Using LDA in VASP, we search 11 crystals of space group P-1 that contain oxygen for one with a minimum direct gap of 4.23 eV, allowing a deviation of 0.06 eV. Candidates are calculated one at a time. The crystal structures were relaxed beforehand with HSE06+D3, a different method from the one used for these calculations.

We already have the mean atomic mass for all candidates, as listed below.

| candidate | mean atomic mass (u) |
|---|---|
| TeH2C10O2F4 | 18.8 |
| H5C5N3O | 8.8 |
| CdH14C14N2Cl2O | 12.0 |
| H15C14SO | 7.5 |
| H3C4S2NO | 13.2 |
| HgH14C14N2Cl2O | 14.6 |
| Al2Si4O11 | 20.1 |
| H5C9SClO | 11.6 |
| PH2C8OF3 | 13.5 |
| H2C10SO2F4 | 13.8 |
| ZnH14C14N2Cl2O | 10.7 |

We can narrow the search with a trend seen in earlier results for crystals of space group P-1 that contain oxygen: those with a higher mean atomic mass mostly also have a larger minimum direct gap.

We begin with H5C5N3O. Its minimum direct gap comes out as 2.17 eV.

The value falls short of the target, so we go to a higher mean atomic mass. For TeH2C10O2F4 (mean atomic mass 18.8 u), the result is 2.34 eV.

Too low. The next choice is Al2Si4O11, with a higher mean atomic mass of 20.1 u, and it yields 4.20 eV.

That is close enough to 4.23 eV, and the search among the crystals is complete.